We look for the strain along [100] under uniaxial stress at which the mean nearest-neighbour distance of Pd4Si3Ge (Pm) reaches 2.4764 Å within 0.0007 Å, and answer this with MACE-MPA-0 calculations in MACE 0.3.16. Only the settings -1, 0, +1 and +2 % are open to calculation.

At 0 %, the first run yields 2.4717 Å.

The value so far is too low. Since stretching a crystal usually moves its atoms apart, the next run moves to +1 %, which gives 2.4765 Å.

This lies within the tolerance of the target, so the search ends.